Out of 12 crystals of space group P3m1, we look for one with a maximum zone-centre phonon frequency without LO shift of 163.25 cm⁻¹, within 30.00 cm⁻¹, and compute the maximum zone-centre phonon frequency without LO shift one candidate at a time with MACE-MPA-0 in MACE. We start with what we have, the mean atomic mass of every candidate:

```
candidate    mean atomic mass (u)
GaIn2SbN4                   59.64
AlInB2N4                    27.43
Ge3Sn2C                     77.89
Mn3Co5                      57.43
Zn5HgSe3S3                  71.72
GaIn2As2N                   77.20
CoCuAgIr                   105.64
HfCdSb2                    133.61
W2SiGeO8                    49.70
Be2Cd4Se3S3                 66.73
Ta2VWC2                    103.45
Ti3Ta3C4                    73.45
```

We lean on a trend from earlier results. In crystals of space group P3m1, the ones with a higher mean atomic mass mostly show a lower maximum zone-centre phonon frequency without LO shift, and that tells us where to look.

We start with Ti3Ta3C4, and its maximum zone-centre phonon frequency without LO shift comes out at 635.89 cm⁻¹. That is too high, so we pick a crystal with a higher mean atomic mass: CoCuAgIr, at 105.64 u, which gives 222.91 cm⁻¹. That lands too high. We choose HfCdSb2, which has a higher mean atomic mass of 133.61 u, and get 144.53 cm⁻¹. This crystal meets 163.25 cm⁻¹, and we need to look no further.